This section seeks the biaxial strain in the (0001) plane at which Li8VO6 (R-3) attains a density of 2.611 g/cm³, to within 0.006 g/cm³, using SevenNet-0 as implemented in SevenNet 0.13.0. Calculations are available only at -2, -1, 0, +1 and +2 %, so the answer can be given only in terms of these settings.

At 0 %, the initial run produces 2.648 g/cm³.

The present value is too high. Given that stretching a crystal usually lowers its density, the appropriate step is towards +2 %, and the run at that setting returned 2.584 g/cm³.

A linear estimate based on the last two runs puts the target near +1.2 %. Since the closest setting available is +1 %, the run is made there, with a result of 2.615 g/cm³.

With this value inside the tolerance, the search is complete, having taken three runs in total.